Among 8 crystals of space group R3c, which one has a formation energy of -1.05 eV/atom, within 0.07 eV/atom? To answer this, we calculate the formation energy with HSE06 in VASP, one candidate after another. Earlier calculations give the mean nearest-neighbour distance for every candidate. The following table lists them.

```
candidate  mean nearest-neighbour distance (Å)
ScGaO3                                  1.9573
ScAlO3                                  1.9101
LiTaSe3                                 2.4671
AlBiO3                                  1.9471
AlInO3                                  1.9278
LiTaO3                                  1.9382
LiTaS3                                  2.3534
ZnSiO3                                  1.8174
```

Among crystals of space group R3c, a larger mean nearest-neighbour distance mostly goes with a higher formation energy. We use this to guide the search. The search starts with AlBiO3, which gives -2.13 eV/atom. The value is too low. A larger mean nearest-neighbour distance is called for, so LiTaS3 comes next (2.3534 Å). The result is -1.04 eV/atom. The result matches the target of -1.05 eV/atom. This crystal is the one sought.